How the transverse strain of AlSb (zinc blende) depends on strain along [001] under uniaxial stress: status of the search

The aim of this search is the strain along [001] under uniaxial stress that brings the transverse strain of AlSb (zinc blende) to 1.07 % within 0.10 %. All runs use PBEsol in Quantum ESPRESSO. Runs are possible only at -3, -1.5, +1.5 and +3 %, so the answer has to come from these settings.

I started at -1.5 %, which gives 0.51 %.
The value so far was too low. Since a crystal that is stretched in one direction usually shrinks across it, I moved to -3 %, on the side this points to, and obtained 1.04 %.
This result lies within the tolerance, and I ended the search at this point.